Finding the biaxial strain in the (001) plane that gives HgSn2Pb2Te5 (P4mm) the wanted density

My target is a density of 8.257 g/cm³ for HgSn2Pb2Te5 (P4mm), with a tolerance of 0.020 g/cm³. I vary the biaxial strain in the (001) plane and calculate each setting with PET-OMAD-S in UPET 0.3.1. I have set up calculations at -1, 0, +1 and +2 % only. Settings between these values are not possible.

My first calculation was at 0 %. The result is 8.121 g/cm³.

The value so far was too low. Since stretching a crystal usually lowers its density, I moved to −1 %, on the side this points to, and obtained 8.257 g/cm³. This meets the target within the tolerance, so I concluded the search after two runs.